**A search among films that contain tin for a prescribed ionisation energy**

Using GPAW at the PBE level, we calculate the ionisation energy of 10 films that contain tin one at a time until a value of 4.87 eV, within 0.10 eV, is found.

The table below gives the band gap of each candidate, taken from previous calculations.

```
candidate        crystal structure             film  band gap (eV)
Si2SnC3(100)                  Imm2            9.7 Å           0.33
TiSnPb2O6(100)                I4/m           11.4 Å           2.00
GeSnSe2(11-20)                 R3m            6.2 Å           0.58
Si3Sn(100)                    Pmma  4.0 Å, H-capped           1.35
SiSn(110)              zinc blende  8.6 Å, H-capped           1.16
Ge2Sn2C(010)                    Cm            5.9 Å           0.39
SiSnC2(11-20)                 P3m1            5.0 Å           0.00
CsKSnCl6(110)                F-43m            3.7 Å           2.99
SiGe3Sn2(11-20)               P3m1  6.4 Å, H-capped           1.06
GeSnO4(010)                 P2_1/c            5.0 Å           1.28
```

For films that contain tin, earlier data suggest that the ionisation energy is mostly higher where the band gap is larger, which is used to direct the search.

The initial calculation, for SiSn(110), returns an ionisation energy of 4.62 eV. As this falls short of the target, a crystal with a larger band gap is chosen next: Si3Sn(100), with 1.35 eV, which gives 4.84 eV. This crystal thus satisfies the target, and the search ends after two runs in total.